The question was which of 13 crystals of two elements comes to a density of states near the Fermi level of 0.394 states/eV per atom, within 0.050 states/eV per atom. I calculated the density of states near the Fermi level one candidate at a time with rev-vdW-DF2 in CP2K. I should add that the structures used here had already been relaxed with PBE.

The table below lists the mean atomic mass of each candidate, which was already known.

```
candidate    structure  mean atomic mass (u)
Ru2Mo      cubic Laves                 99.36
TiPt8           I4/mmm                178.72
Ta2Se           P4/nmm                146.96
AlCu              R-3m                 45.26
MoP            WC type                 63.46
TiSi2             Cmcm                 34.68
CuO           P4_2/mmc                 39.77
TiTa         CsCl type                114.41
TiN          rock salt                 30.94
PdGe              Pnma                 89.53
InRh         CsCl type                108.86
TiW2              Cmmm                138.52
HfSi              Pnma                103.29
```

In earlier results for crystals of two elements, the ones with a higher mean atomic mass mostly have a higher density of states near the Fermi level too, so I picked candidates with that in mind. The first candidate was TiSi2, with a density of states near the Fermi level of 0.271 states/eV per atom. Being too low, the result pointed to a crystal with a higher mean atomic mass. That was AlCu, at 45.26 u, with a result of 0.311 states/eV per atom. The last two results, joined by a straight line, point to a mean atomic mass of about 67.21 u. Among the remaining crystals MoP is closest, with 63.46 u, and it gave 0.399 states/eV per atom. That matches 0.394 states/eV per atom, so this crystal is the one the search was after.